At which share of S replaced by Te does InS (single layer) have a mean nearest-neighbour distance of 2.72 Å? We accept a deviation of 0.01 Å. The calculations use PBE in Quantum ESPRESSO 7.5. The available settings are 0, 25, 50, 75 and 100 %. No other values can be used.

The first run is at 25 %. It gives 2.60 Å.

This falls short of the target. One point is not enough to choose a direction. At 0 % we get 2.56 Å.

A straight line through the last two points crosses the target near 100 %. The closest setting we can run is 100 %. It gives 2.86 Å.

From the last two runs, a straight line points to about 53 %. We use 50 %, the nearest available setting. The result is 2.64 Å.

We draw a straight line through the last two results. It meets the target at about 68 %. We run at 75 %, the closest setting we have, and get 2.73 Å.

We are close enough to 2.72 Å now, so we stop. In total we made five runs.